## Finding the pressure that gives MgSn3O4 (P4mm) a target density

We look for the pressure at which MgSn3O4 (P4mm) has a density of 5.542 g/cm³, within 0.050 g/cm³, using MACE-MPA-0+D3(BJ) calculations in MACE. Calculations are available only at the following settings: 0, 0.5, 1 and 2 GPa.

The first run, at 0 GPa, gives 5.220 g/cm³.
The value so far is too low. Since pressure raises the density, the next run moves to 1 GPa, which gives 5.404 g/cm³.
From the last two runs, a linear estimate gives about 1.75 GPa. The closest available setting, 2 GPa, yields 5.638 g/cm³.
The search ends without a match. Settings 1 GPa and 2 GPa are neighbours, and their results enclose the target of 5.542 g/cm³, yet both miss the tolerance. Closest is 2 GPa at 5.638 g/cm³. Linear interpolation places the target near 1.59 GPa.

The following table summarises each of these runs in the order in which they were made.

```
pressure (GPa)  density (g/cm³)
0                         5.220
1                         5.404
2                         5.638
```